Search among films that contain aluminium for a specified band gap

The aim is to find which of 14 films that contain aluminium has a band gap of 2.452 eV, to within 0.100 eV. The band gap is calculated for one candidate at a time with r2SCAN in VASP. Earlier calculations give the following values of mean nearest-neighbour distance for the candidates.

```
candidate        crystal structure    film  mean nearest-neighbour distance (Å)
MgAlPt2(001)                  P2_1   5.0 Å                                2.564
AlInP2(110)                  I-42d   4.0 Å                                2.343
Al3Cu3Ru4(100)                C2/m  21.8 Å                                2.507
Al2GaSbAs2(100)              I-4m2   8.4 Å                                2.478
AlN(001)                 rock salt   4.0 Å                                2.019
TaAlO4(110)                 I4_1md   4.6 Å                                1.835
Al5As3P2(100)                I-4m2   4.0 Å                                2.331
ZnAlAsSe(11-20)                R3m   6.0 Å                                2.402
Al3Ru2(001)                 I4/mmm   7.1 Å                                2.511
AlIn2SbAs2(100)               Imm2   4.4 Å                                2.540
AlRh3(0001)               P6_3/mmc   4.3 Å                                2.580
AlIn2Sb2As(010)               Imm2  13.2 Å                                2.636
Al2Ga3As5(100)               I-4m2   6.0 Å                                2.439
TiNbAl6(010)                  C2/m   3.8 Å                                2.646
```

Earlier results for films that contain aluminium show that those with a larger mean nearest-neighbour distance mostly have a smaller band gap, and this guides the choice of candidates.

Starting with TiNbAl6(010) gives a band gap of 0.000 eV. Since the result is below the target, Al5As3P2(100) is chosen next for its smaller mean nearest-neighbour distance of 2.331 Å. Its result is 2.409 eV. This meets the target of 2.452 eV to within tolerance, and the search among the crystals ends.